Screening tin-doped crystals that contain oxygen for a prescribed maximum gap near the Fermi level

Calculations with r2SCAN in the unnamed code are used to search 11 tin-doped crystals that contain oxygen for one with a maximum gap near the Fermi level of 3.797 eV, within 0.100 eV. Only one candidate is calculated at a time.

Earlier calculations give the distance to the site's neighbours of the candidates, which is tabulated below.

| candidate | crystal structure | defect | mean distance to neighbours (Å) |
|---|---|---|---|
| SrTi2PbO6 | Pmm2 | Sn-doped, cell of 40 atoms | 2.05 |
| KNa2AsO4 | I-42m | Sn-doped, cell of 32 atoms | 1.95 |
| LiAlO2 | P4_12_12 | Sn-doped, cell of 32 atoms | 2.06 |
| NbGaO4 | C2/m | Sn-doped, cell of 36 atoms | 2.05 |
| LiRuBi2O6 | P2_1/c | Sn-doped, cell of 40 atoms | 2.36 |
| Zn3GaInO6 | R3m | Sn-doped, cell of 44 atoms | 2.11 |
| Mg2SiO4 | spinel | Sn-doped, cell of 56 atoms | 1.95 |
| BiSb3Br4O4 | – | Sn-doped, sheet, cell of 24 atoms | 2.21 |
| CaAl2O4 | P2_1/m | Sn-doped, cell of 28 atoms | 2.16 |
| InCuO2 | R-3m | Sn-doped, cell of 28 atoms | 2.11 |
| AlGa3O6 | R3 | Sn-doped, cell of 40 atoms | 2.15 |

Earlier results for tin-doped crystals that contain oxygen show a tendency for a larger distance to the site's neighbours to go with a smaller maximum gap near the Fermi level, and this tendency guides the search.

The first candidate is Sn-doped Mg2SiO4, and its maximum gap near the Fermi level is found to be 4.754 eV.

The value lies above the target. A candidate with a larger distance to the site's neighbours is therefore needed, and Sn-doped NbGaO4, with 2.05 Å, is calculated, giving 3.730 eV.

Since the target of 3.797 eV is met within the tolerance, this crystal is taken as the answer.